Which of 15 crystals that contain caesium has a formation energy of −1.0472 eV/atom, within 0.0800 eV/atom? This was determined by calculating the formation energy of one candidate at a time in SIESTA 5.4.2 with LDA. The following table lists the previously calculated mean nearest-neighbour distance of each candidate.

```
candidate	structure	mean nearest-neighbour distance (Å)
Cs3AuGe4	Pmmn	2.912
Cs2RbTaSe8	I-42m	2.673
CsBaInP2	P-4m2	3.031
Cs2CoAsI	Ima2	2.797
CsAlC2O6	R-3	1.515
Cs2Ge2Br3Cl3	Cm	2.804
CsNa2As	Heusler	3.264
Cs2CdHgCl6	Fm-3m	2.790
CsRbInAgCl6	F-43m	2.728
CsRb2TaO8	I-42m	1.854
CsBrF	I4/mmm	2.531
CsCd4P3	R-3m	2.673
Cs2MgAsI	Ima2	3.034
Cs2CdPbF6	Fm-3m	2.410
CsRb5Au2Ge8	Pmm2	2.862
```

For crystals that contain caesium, earlier results show that a larger mean nearest-neighbour distance mostly goes with a higher formation energy. This was used to guide the choice.

For Cs2CdHgCl6, taken as the first candidate, −1.6402 eV/atom is obtained. The value is too low. A candidate with a larger mean nearest-neighbour distance, Cs2MgAsI at 3.034 Å, was calculated next and yields −1.0596 eV/atom. This is therefore the crystal that was being looked for, with the target of −1.0472 eV/atom met within tolerance.